The aim is to find the biaxial strain in the (001) plane at which the density of WMoS4 (Pm) comes to 6.466 g/cm³, within 0.010 g/cm³, using PBE+D3(BJ) calculations in VASP. The accessible settings are limited to -1, -0.5, 0, +0.5 and +1 %, and no intermediate values can be run.

At +0.5 %, the first run gives 6.488 g/cm³. So far the result is too high, and stretching a crystal usually lowers its density. This points to +1 % as the next setting, which yields 6.440 g/cm³. The search ends without a match. Settings +0.5 % and +1 % are neighbours, and their results bracket the target of 6.466 g/cm³, yet both fall outside the tolerance. Of the two, +0.5 % comes closest at 6.488 g/cm³. Linear interpolation places the target at about +0.73 %.